For PtIrSi2 (P2_1/m), the biaxial strain in the (010) plane was varied to bring the density to 12.55 g/cm³, within 0.01 g/cm³. Each run was a PBEsol calculation in VASP. For this question, the available settings were 0, +0.5, +1 and +1.5 %, and each run used one of these values.

The first run, at 0 %, gave 12.69 g/cm³. At this point the value was too high. From physics, stretching a crystal usually lowers its density. Following this, +0.5 % was run next and gave 12.62 g/cm³. From a straight line through the two most recent runs, the target lay at about +1.00 %. The next run was made at +1 %, the nearest available setting, and gave 12.55 g/cm³. This met the target of 12.55 g/cm³ within the tolerance, so the search was complete.